Calculations with r2SCAN+D3(BJ) in VASP 6.6.1 were made to find at which pressure the volume per atom of B2PN (P-6m2) would come to 12.772 Å³, with a tolerance of 0.060 Å³. No settings other than 0, 1, 2 and 4 GPa could be used for the runs.

At 0 GPa, the first calculation yielded 13.193 Å³. Because pressure lowers the volume per atom, and the value up to this point was too high, 2 GPa was taken as the next setting. It yielded 12.408 Å³.

By a linear estimate through the last two points, the target lay at about 1.1 GPa. At 1 GPa, the nearest setting that could be used, the result was 12.743 Å³. This lay within the tolerance of the target, and the search ended there after three runs.